## Setting the volume per atom of Ti4NbN5 (R-3m) by strain along [11-20] under uniaxial stress

The aim is to find the strain along [11-20] under uniaxial stress at which Ti4NbN5 (R-3m) has a volume per atom of 9.859 Å³ to within 0.005 Å³, using PBE in the unnamed code. We can carry out calculations at -0.75, 0, +0.75 and +1.5 %, and at no other settings.

The run at 0 % comes out at 9.825 Å³. So far the result is too low, and stretching a crystal usually gives it more volume. That points to +0.75 %, which gives 9.861 Å³. Close enough to 9.859 Å³, so the search is complete. By interpolation, the value 9.859 Å³ itself lies at about +0.708 %.